Finding a crystal with a given change in volume per atom among point defects in crystals that contain selenium

Among 8 point defects in crystals that contain selenium, which one has a change in volume per atom of −1.34 %, within 0.10 %? Calculations with PBE+D3(BJ) in the unnamed plane-wave code check one candidate at a time. We already have the distance to the site's neighbours of each candidate from earlier calculations. They are listed below.

| candidate | crystal structure | defect | mean distance to neighbours (Å) |
|---|---|---|---|
| Ga2Tl2TeSe3 | R3m | 16.7% Sb | 2.632 |
| TaWSe3S | P3m1 | Bi-doped, cell of 24 atoms | 2.739 |
| PtSnSe3S | P3m1 | P-doped, cell of 24 atoms | 2.388 |
| W2Te3Se | Pm | 25% Nb | 2.828 |
| Ga2TeSe | P-6m2 | As-doped, cell of 32 atoms | 2.430 |
| Ga4Te2SeS | P3m1 | Ge-doped, cell of 32 atoms | 2.618 |
| Sn3Se2S4 | P-3m1 | As-doped, cell of 36 atoms | 2.714 |
| Al4Se3S | P3m1 | Zn-doped, cell of 32 atoms | 2.459 |

We choose by distance to the site's neighbours. For point defects in crystals that contain selenium, a larger distance to the site's neighbours has mostly gone with a larger change in volume per atom.

As-doped Sn3Se2S4 is calculated first. Its change in volume per atom is −0.15 %. The value is too high. A smaller distance to the site's neighbours should help, so we try Ge-doped Ga4Te2SeS (2.618 Å). It gives 0.13 %. Ge-doped Ga4Te2SeS went the wrong way, against the rule of thumb. The distance to the site's neighbours alone does not decide the result. We continue. Since the value is too high, the search moves to a smaller distance to the site's neighbours. For Zn-doped Al4Se3S, with 2.459 Å, −1.29 % is obtained. So this is the crystal we wanted. It meets −1.34 %.